Among 10 crystals that contain cadmium, one was sought whose band gap came to 2.305 eV, to within 0.100 eV. The candidates were calculated one by one with PBE+D3(BJ), using GPAW. Values of the formation energy, known for each candidate from earlier work, are given in the table below.

| candidate | structure | formation energy (eV/atom) |
|---|---|---|
| CdTe | P3m1 | -0.04 |
| CaCdI4 | C2/m | -1.41 |
| HfCdCl6 | R3 | -1.68 |
| CdTe | wurtzite | -0.35 |
| CdPb3O4 | P4mm | -1.01 |
| Zn3CdSn2O6 | Pmm2 | -1.08 |
| Zn2CdSn3O6 | P4mm | -1.09 |
| Zr2Cd2P3Cl3 | C2/m | -0.81 |
| ZnCdAsPS6 | P1 | -0.41 |
| CaMgCd2Cl8 | P2_1/m | -1.73 |

Among crystals that contain cadmium, a higher formation energy had mostly gone with a smaller band gap in earlier results. The choice of candidates followed this trend.

1. Starting with Zn2CdSn3O6, the calculation gave 0.261 eV.
2. Too low a value led to CaMgCd2Cl8, whose formation energy of -1.73 eV/atom was lower. The calculation gave 3.826 eV.
3. A straight line through the two most recent results met the target at a formation energy of about -1.46 eV/atom. Since CaCdI4 came nearest with -1.41 eV/atom, it was taken next and gave 2.338 eV.

With this, the crystal in question had been found, and the search concluded.